**Adjustment of share of La replaced by Y to obtain a given lattice parameter c in La3NbO7 (Cmcm)**

The aim is to find the share of La replaced by Y for which La3NbO7 (Cmcm) has a lattice parameter c of 7.546 Å, to within 0.020 Å. Calculations with PBEsol, carried out in VASP, serve this purpose. For this purpose, computations are limited to the values 0, 33.3, 66.7, 83.3 and 100 %.

The first run, at 33.3 %, gives 7.668 Å.

As the value is too high and the direction of change is not yet known, a second run at 83.3 % is performed, with a result of 7.485 Å.

Drawing a straight line through the two most recent runs gives an estimate of about 67 %. Of the available settings, 66.7 % lies nearest, and the run there gives 7.552 Å.

This agrees with the target within the tolerance, so no further calculation is required.